This search asks at which strain along [110] under uniaxial stress the volume per atom of NiCu2Ag (I-4m2) reaches 12.673 Å³, within 0.009 Å³. r2SCAN calculations in VASP 6.6.1 answer it. The data set contains runs at -2.4, -1.2, 0, +1.2 and +2.4 % only.

The search begins at +2.4 %, which gives 12.711 Å³. Because the value is too high and stretching a crystal usually gives it more volume, the search chooses +1.2 % next. That run returns 12.674 Å³. The target, 12.673 Å³, is reached within the tolerance, and the search stops.